**Finding the biaxial strain in the (001) plane that gives GaIn3N4 (Cm) a wanted mean nearest-neighbour distance**

At which biaxial strain in the (001) plane does the mean nearest-neighbour distance of GaIn3N4 (Cm) reach 2.067 Å, within 0.001 Å? We answer this with CHGNet 0.3.0 calculations in the chgnet package. The choice is limited to -2.4, -1.2, 0, +1.2 and +2.4 %, the only settings at which runs can be made.

At +2.4 %, the first result is 2.084 Å. So far the result is too high. We know that stretching a crystal usually moves its atoms apart, so we move to +1.2 % and get 2.079 Å. From the last two runs, a linear estimate puts the target at about -1.7 %. At -1.2 %, the nearest available setting, the result is 2.068 Å. That is close enough to the target of 2.067 Å, and we are done after three runs.